At which strain along [100] under uniaxial stress does the density of Al2NiRu (Cmmm) come to 7.048 g/cm³, within 0.005 g/cm³? This question is addressed by PBEsol calculations performed with GPAW 26.7.0. Runs are available exclusively at 0, +1, +2 and +3 %, and no intermediate settings were examined.

The first calculation, at 0 %, gives 7.078 g/cm³. The result to date is too high. It is established that stretching a crystal usually lowers its density, so the search continues with +2 %, for which a value of 7.015 g/cm³ is obtained. A linear estimate from the two latest runs gives approximately +1.0 %. Running at the nearest available setting, +1 %, yields 7.046 g/cm³. The target is reproduced within the tolerance, and the search terminates at this point.